The task is to find which of 9 films with (11-20) faces that contain sulfur has an ionisation energy of 6.21 eV, within 0.05 eV. The ionisation energy is calculated for one candidate at a time with PBEsol in VASP.

Earlier calculations provide the band gap for every candidate, as given in the following table.

\begin{tabular}{lrrr}
\hline
candidate & crystal structure & film & band gap (eV) \\
\hline
Na2BiSbS4(11-20) & – & 8 Å, Sb at the surface & 1.70 \\
Al2CS(11-20) & R3m & 6.9 Å & 1.08 \\
B2CS(11-20) & R3m & 7.2 Å & 0.49 \\
Sc2CS(11-20) & P3m1 & 5.6 Å & 1.06 \\
Zn4TeS3(11-20) & P3m1 & 5.9 Å & 2.17 \\
MnZnS2(11-20) & P3m1 & 7.7 Å & 0.47 \\
ZnS(11-20) & P6\_3mc & 3.8 Å & 3.04 \\
Hg5Se2S3(11-20) & R3m & 4.2 Å & 1.30 \\
MgZn2CdS4(11-20) & R3m & 9.8 Å & 2.27 \\
\hline
\end{tabular}

Among films with (11-20) faces that contain sulfur, a larger band gap has in earlier results mostly gone with a higher ionisation energy, and the selection is made accordingly.

1. First, B2CS(11-20) was calculated, giving 4.77 eV.
2. The result falls short of the target. The next candidate is therefore MgZn2CdS4(11-20), whose band gap is larger at 2.27 eV. Its result was 6.03 eV.
3. Too low. Following the rule of thumb, ZnS(11-20) was chosen next for its larger band gap of 3.04 eV, and it gave 6.19 eV.

The result matches the target of 6.21 eV, so this is the crystal that was looked for. The search took three runs.